Here, 14 crystals of three elements are candidates, and the task is to find one whose transverse speed of sound is 1.41 km/s, within 0.10 km/s. Transverse speed of sound is calculated for each in turn with PET-OMat-S in UPET 0.3.1.

The mean atomic mass of each candidate is already known and is listed below.

```
candidate,mean atomic mass (u)
Nb3MoN4 (Pmm2),54
Mn2Ni9Pt (P4/mmm),69
Ti4TaC5 (R-3m),43
HgPbTe2 (P4/mmm),166
KPdF3 (cubic perovskite),41
YGaSb2 (C222_1),101
Ga4InN5 (Immm),46
Ti3MoSi2 (P-3m1),49
CoRu2Si6 (P-3m1),48
Zn2HgSe3 (P1),95
Tl2GeTe (I-42d),152
Cu3AgPt2 (P3m1),115
Sn3Se2S (C2/m),91
Mg6SbAs3 (R-3m),49
```

Guiding the choice here is a trend from earlier results for crystals of three elements, in which a higher mean atomic mass mostly comes with a lower transverse speed of sound. The search begins with Ga4InN5, which gives 3.81 km/s. Tl2GeTe follows, as its mean atomic mass of 152 u is higher and the last result was too high. The result is 1.42 km/s. This is within the tolerance of the target, so this crystal is the one sought.